## Mean nearest-neighbour distance across crystals that contain nitrogen: locating a match

Task: among 16 crystals that contain nitrogen, find one with a mean nearest-neighbour distance of 2.31 Å, within 0.02 Å. The mean nearest-neighbour distance is calculated one candidate at a time with PBE in VASP.

For all candidates, the mean atomic mass is available beforehand:

| candidate | mean atomic mass (u) |
|---|---|
| Nb5C2N3 (Immm) | 53.06 |
| Al4AsN3 (P-43m) | 28.11 |
| Ge2N2O (Imm2) | 37.85 |
| V8CN (P4/mmm) | 43.36 |
| Ga4AsP2N (Pm) | 53.72 |
| YAlInN3 (Imm2) | 45.45 |
| YAl4GaN6 (Cm) | 29.22 |
| Ga2In3BN6 (P3m1) | 48.23 |
| In4AsP2N (R3m) | 76.27 |
| HfSi5N8 (R-3m) | 30.78 |
| Ti3GaN4 (Pm-3m) | 33.67 |
| La4N2O3 (Pnnm) | 70.18 |
| CdNi3N (Pm-3m) | 60.50 |
| ZnCuIN (R3m) | 67.46 |
| Ti3CN2 (P-3m1) | 30.60 |
| SrHgN (P4_2/mmc) | 100.74 |

Earlier results for crystals that contain nitrogen show that a higher mean atomic mass mostly goes with a larger mean nearest-neighbour distance. This guides the choice. To begin, Ga4AsP2N was calculated. It gives 2.20 Å. Too low. A crystal with a higher mean atomic mass comes next: ZnCuIN, at 67.46 u. It gives 2.31 Å. That matches 2.31 Å within the tolerance, so this is the crystal.